This search goes through 14 crystals of space group Cm to find a transverse speed of sound of 2.4 km/s within 0.1 km/s. The calculations use PET-MAD-S 1.6 in UPET, one candidate at a time.

Previous calculations give the volume per atom of all candidates. They are shown in the following table.

| candidate | volume per atom (Å³) |
|---|---|
| Ta3NbAs2P2 | 16.6 |
| Nb3AsP2 | 16.5 |
| AlGa2SbN2 | 15.3 |
| Al5Ga3As4N4 | 16.6 |
| Ge2Sn3C | 24.0 |
| Al2GaSbN2 | 14.7 |
| Zr5HfC3N3 | 12.5 |
| Mg2ZnCdSe4 | 25.9 |
| Mg10Al3Tl | 21.6 |
| Mg2Cd4Te5S | 32.6 |
| Zr3HfSi4C8 | 12.8 |
| Pb6Te3Se2S | 31.8 |
| Ga2In4Sb3As3 | 29.6 |
| Zn3CdSeS3 | 21.8 |

Earlier results for crystals of space group Cm show that those with a larger volume per atom mostly have a lower transverse speed of sound. This guides the choice among the candidates.

The first calculation, for Ga2In4Sb3As3, gives 2.2 km/s. This result is too low, so the next candidate should have a smaller volume per atom. It is Mg2ZnCdSe4, with a volume per atom of 25.9 Å³, and gives 2.1 km/s. The result for Mg2ZnCdSe4 moved away from the target, against the rule of thumb. The volume per atom is therefore not all that counts. Since the value is too low, Ge2Sn3C is taken next for its smaller volume per atom of 24.0 Å³. The result is 2.4 km/s. Ge2Sn3C meets the target with 2.4 km/s after three runs.